### Finding the biaxial strain in the (001) plane that gives Al4CoNiRu2 (Cmmm) a chosen mean nearest-neighbour distance

The question here is at which biaxial strain in the (001) plane the mean nearest-neighbour distance of Al4CoNiRu2 (Cmmm) reaches 2.507 Å, within 0.001 Å. We answer it with r2SCAN calculations in VASP. Keep in mind that runs are possible only at -3, -2, -1 and 0 %, and at no other setting.

At 0 %, our first calculation comes out at 2.516 Å. The result is too high. It helps to recall that stretching a crystal usually moves its atoms apart. Following that, we try −1 %, which gives 2.507 Å. This result is close enough to the target of 2.507 Å, which ends the search.